The search covers 13 crystals of space group Cc. Target: a band gap of 0.79 eV, within 0.10 eV. Each run is one LDA calculation in GPAW for one candidate.

Here is the mean nearest-neighbour distance for each candidate, taken from earlier calculations.

| candidate | mean nearest-neighbour distance (Å) |
|---|---|
| Al3BP4 | 2.153 |
| TiSiN2O | 1.704 |
| Al3GaP4 | 2.353 |
| Nb3AsP2 | 2.504 |
| HfSiN2O | 1.720 |
| GeSeS | 2.270 |
| Pd4Ge2SnPb | 2.546 |
| Ga2Te3 | 2.576 |
| Ga3As2P | 2.384 |
| Be3Te2S | 2.193 |
| Ga2S3 | 2.250 |
| Al3AsP2 | 2.367 |
| Ga3AlAs4 | 2.435 |

In crystals of space group Cc, mean nearest-neighbour distance and band gap mostly move in opposite directions: a larger mean nearest-neighbour distance goes with a smaller band gap. Earlier results show this, and we use it here. The first candidate is Pd4Ge2SnPb. Its band gap comes out at 0.00 eV. This is too low. So the next crystal should have a smaller mean nearest-neighbour distance. We take Al3GaP4, with mean nearest-neighbour distance 2.353 Å. It gives 1.44 eV. From a straight line through the two most recent points, a mean nearest-neighbour distance of about 2.440 Å is expected to meet the target. Among those left, Ga3AlAs4 (2.435 Å) is nearest, and its result is 0.76 eV. That matches the target. The search stops here.